Strain along [0001] under uniaxial stress as a control on the mean nearest-neighbour distance of GeC (P6_3mc)

The task: find the strain along [0001] under uniaxial stress at which GeC (P6_3mc) has a mean nearest-neighbour distance of 1.9775 Å, within 0.0030 Å. We calculate with r2SCAN in the unnamed code. We restrict the search to -4.5, -3, -1.5 and 0 %, since these are the only settings at which a run is possible.

A first calculation at -4.5 % gives 1.9254 Å. The last value is too low, and stretching a crystal usually moves its atoms apart. So we step to -1.5 %, where the calculation returns 1.9615 Å.

The last two runs, joined by a straight line, put the target at about -0.2 %. We take 0 % as the nearest setting and find 1.9758 Å. We are now within the tolerance, so no further run is needed. The search takes three runs in total.